Screening crystals that contain indium by their longitudinal speed of sound

In this example we ask which of 13 crystals that contain indium has a longitudinal speed of sound of 3.39 km/s, within 0.07 km/s. The longitudinal speed of sound is calculated for one candidate at a time, using PET-OMat-S in UPET 0.3.1. The table below gives the mean atomic mass of each candidate, which is known in advance.

| candidate | structure | mean atomic mass (u) |
|---|---|---|
| Ga3In3As4P2 | Cm | 76.27 |
| Li2In | Cmcm | 42.90 |
| AlGaInN3 | P6_3mc | 42.26 |
| AlIn2As3 | P3m1 | 80.23 |
| YGaIn3N5 | R3m | 57.31 |
| LiInCo4Se8 | F-43m | 70.66 |
| In3Sb2P | Imm2 | 103.16 |
| InNiAu2 | Pmmm | 141.86 |
| Al2GaIn3As6 | Pm | 76.47 |
| In4SbAs2P | Cm | 95.23 |
| InTlCu2Se4 | P222_1 | 95.27 |
| Al2GaIn3As3P3 | P31m | 65.49 |
| In2BSb2As | I-4m2 | 93.15 |

Within crystals that contain indium, earlier results show that the longitudinal speed of sound is mostly lower when the mean atomic mass is higher. This observation guides the choice that follows.

To begin with, we calculate InTlCu2Se4 and find a longitudinal speed of sound of 3.52 km/s.

We are above the target, so we look for a higher mean atomic mass. The choice falls on In3Sb2P, with 103.16 u, which gives 3.74 km/s.

Contrary to the rule of thumb, In3Sb2P moves the result away from the target. We should keep in mind that other factors besides the mean atomic mass play a part. We are above the target, so we look for a higher mean atomic mass. The choice falls on InNiAu2, with 141.86 u, which gives 3.43 km/s.

This is the crystal we were looking for, and the search ends here after three runs.